Calculations with PBEsol in the unnamed plane-wave code were used to find, among 15 crystals that contain samarium, one whose net spin moment per atom is 0.8 μB, within 0.2 μB. One candidate was calculated at a time.

For each candidate the volume per atom was known beforehand from earlier calculations, as shown in the following table.

| candidate | structure | volume per atom (Å³) |
|---|---|---|
| SmYO2F2 | R3m | 13.39 |
| Sm2AgAuSb4 | P-4m2 | 24.17 |
| PaBa2SmO6 | Fm-3m | 17.18 |
| Sm2NbVO8 | I-4 | 12.50 |
| NdSm | NiAs type | 32.24 |
| SmCoAsF | P4/nmm | 15.72 |
| NdSmZn2 | Heusler | 23.54 |
| Ba2SmCu3O7 | Pmmm | 13.07 |
| PrSmO3 | P2/m | 14.24 |
| SmMn2Si2 | I4/mmm | 15.64 |
| SmGa3Pt | I-4m2 | 18.58 |
| Li2NdSm | Heusler | 28.02 |
| PrSmO3 | P3m1 | 14.25 |
| SmClO | P4/nmm | 17.16 |
| SmGd | NiAs type | 32.54 |

Earlier results for crystals that contain samarium show that those with a larger volume per atom mostly have a larger net spin moment per atom, and this was used to guide the choice of candidates. The first calculation was done for SmMn2Si2 and gave a net spin moment per atom of 1.8 μB. To bring the result down, Sm2NbVO8 was taken next, as its volume per atom of 12.50 Å³ is smaller. It gave 0.8 μB. This lies within the tolerance, and the search was stopped after two runs, with this crystal as the result.